Finding the biaxial strain in the (111) plane that gives CaMgGe (half-Heusler) the required density

Target: a density of 3.032 g/cm³ for CaMgGe (half-Heusler), within 0.006 g/cm³. Setting varied: biaxial strain in the (111) plane. Method: PBEsol in GPAW. Keep in mind that the calculations are available at -3, -2, -1 and 0 % and at no other settings.

At 0 %, the result is 2.997 g/cm³. The current value is too low, and stretching a crystal usually lowers its density. This points to -2 % as the next setting. The run gives 3.073 g/cm³. A linear estimate from the last two runs puts the target near -0.9 %. We run at -1 %, the closest available setting, and get 3.035 g/cm³. That meets the target within the tolerance, which ends the search after three runs.